Search for the strain along [001] under uniaxial stress that yields a target volume per atom in Zn4CdSe5 (I-4m2)

A target volume per atom of 23.51 Å³ for Zn4CdSe5 (I-4m2), within 0.01 Å³, is approached by varying the strain along [001] under uniaxial stress, with each run computed using Stillinger-Weber in LAMMPS 22 Jul 2025. Only the settings -3, -2, -1 and 0 % were accessible to the calculations.

At -3 %, a value of 23.41 Å³ is obtained. The value obtained so far was too low. Since stretching a crystal usually gives it more volume, the search was moved to -2 %, where 23.51 Å³ was obtained. The result falls within the tolerance, and the search was terminated at this point.